The aim here is to find the biaxial strain in the (10-10) plane at which the in-plane stress of Mg2SiO4 (P-3m1) comes to 3.5 GPa, within 0.8 GPa. Each step is a PET-OMat-S+D3(BJ) calculation run in UPET. Since calculations could be done at -3, -1.5, +1.5 and +3 % only, the question must be answered among these values.

A first calculation at -1.5 % yields -4.2 GPa. The value so far is too low. Since more stretching needs more tensile stress, the next setting to try is +1.5 %, which gives 3.9 GPa. That is close enough to 3.5 GPa, and the search stops after two runs. For the record, interpolating between the runs gives about +1.35 % as the setting for exactly 3.5 GPa.